**Mg2SiGeO6 (Cc): finding the right strain along [001] under uniaxial stress for a target density**

Take Mg2SiGeO6 (Cc). Which strain along [001] under uniaxial stress gives it a density of 3.769 g/cm³, to within 0.006 g/cm³? We'll find out by running MACE-MPA-0 in MACE. We can't pick any setting we like. We can run at -2.4, -1.2, 0, +1.2 and +2.4 %, and only there.

Let's begin at +1.2 %. We get 3.678 g/cm³. So far the value is too low. We know that stretching a crystal usually lowers its density. So the next setting is 0 %. It gives 3.711 g/cm³. Put a straight line through those two points. The target sits at roughly -2.1 %. We run -2.4 %, the nearest setting, and get 3.765 g/cm³. This one is within the tolerance. So we are finished. It took three runs.